Using Elk with AM05, candidates from 10 crystals of four elements are calculated one by one until the Fermi velocity matches 3.080 ×10⁵ m/s within 0.100 ×10⁵ m/s. The crystal structures were relaxed beforehand with PBEsol, a different method from the one used for these values.

Each candidate's mean atomic mass is given below. It does not need to be calculated:

```
candidate  structure  mean atomic mass (u)
HfTaCN          P3m1                  96.4
AlNiCuRu        P4mm                  62.6
TiTaCN          P3m1                  63.7
AlGaSbN         P3m1                  58.1
TaMoCN          P3m1                  75.7
NiPdPtRu        Pmmm                 115.3
HfSnSO          P3m1                  86.3
ZrTaCN          P3m1                  74.5
AlNiCuIr        P4mm                  85.4
AlBSbAs         P3m1                  58.6
```

The choice is guided by earlier results for crystals of four elements, where a lower Fermi velocity is mostly found together with a higher mean atomic mass.

We start with TaMoCN. Its Fermi velocity comes out as 3.317 ×10⁵ m/s. Since the result is too high, we pick a crystal with a higher mean atomic mass, namely AlNiCuIr (85.4 u), and get 3.093 ×10⁵ m/s. This crystal matches the target of 3.080 ×10⁵ m/s within the tolerance, so it is the one we were looking for.